We want to find the strain along [0001] under uniaxial stress at which Mg2SiSnO6 (R3) attains a mean nearest-neighbour distance of 1.8891 Å, to within 0.0005 Å. This is done with a series of calculations using rigid-ion Morse in LAMMPS. The settings available for the runs are limited to -3, -1.5, 0, +1.5 and +3 %.

At +3 %, the initial run gives a value of 1.8998 Å. The result up to this point is too high. It is known that stretching a crystal usually moves its atoms apart, so the setting has to be shifted accordingly, and with 0 % the calculation gives 1.8969 Å.

That step was in the right direction but too small, and a run further along at −3 % yields 1.8893 Å. That is within the tolerance around the target of 1.8891 Å, which brings the search to an end.